For Bi2SeO2 (I4/mmm), the band gap is to be brought to 0.738 eV, within 0.020 eV, by choosing the biaxial strain in the (001) plane. Calculations with RPBE in Elk 10.4.9 at different settings settle the question. The calculations use crystal structures that had already been relaxed with another method, PBEsol. Here the available settings are -1.6, -0.8, 0, +0.8 and +1.6 %, and results exist for no others.

Starting at 0 %, the result is 0.588 eV. This is too low, and with a single run it is not clear which way to go, so a second run is made at +0.8 %. It gives 0.484 eV. On a straight line through the last two points, the target lies at about -1.15 %. The closest setting we can use is -0.8 %, and there the result is 0.692 eV. This moved towards the target but fell short, so we go further, to -1.6 %, and obtain 0.795 eV. The target of 0.738 eV lies between the results for -1.6 % and -0.8 %, which are neighbouring settings, yet neither result is within the tolerance. The closer of the two is -0.8 %, with 0.692 eV, and a straight line between the two results reaches the target at about -1.16 %.